Using UPET with PET-OMat-S, a series of runs is made to locate the biaxial strain in the (001) plane at which the volume per atom of TaW2Mo2 (C2/m) matches 16.362 Å³ to within 0.020 Å³. Only the settings -0.8, 0, +0.8 and +1.6 % are available for these runs.

Starting at +0.8 % yields 16.490 Å³. The value so far is too high. Since stretching a crystal usually gives it more volume, the next setting lies on the side this indicates, and 0 % gives 16.363 Å³. This is within tolerance of the target, so the search ends here.